# Selecting one of the crystals that contain gallium by its minimum direct gap

Which of 11 crystals that contain gallium has a minimum direct gap of 4.12 eV, within 0.09 eV? The minimum direct gap is calculated one candidate at a time with PBEsol in the unnamed plane-wave code.

For each candidate, the mean nearest-neighbour distance from earlier calculations is shown in the table.

| candidate | mean nearest-neighbour distance (Å) |
|---|---|
| GaInAg2S4 (I-4) | 2.37 |
| Ga2In3P5 (Imm2) | 2.42 |
| Ga3Ru (P4_2/mnm) | 2.44 |
| Al3GaSb4 (R3m) | 2.66 |
| AlGa2BN4 (P3m1) | 1.78 |
| AlGaCu2S4 (I-4) | 2.27 |
| ScAlGa2O6 (R3) | 1.92 |
| InGaZnO4 (R3m) | 1.98 |
| Al3Ga5As4P4 (Cm) | 2.38 |
| AlGaIn2N4 (Cm) | 1.97 |
| Ga2InP3 (C222) | 2.39 |

Earlier results for crystals that contain gallium show that those with a larger mean nearest-neighbour distance mostly have a smaller minimum direct gap. This guides the choice.

A first calculation on Ga3Ru gives 0.72 eV. The result falls short of the target. We move to ScAlGa2O6, with a smaller mean nearest-neighbour distance of 1.92 Å, and get 4.06 eV. This crystal matches the target. No further candidates are needed.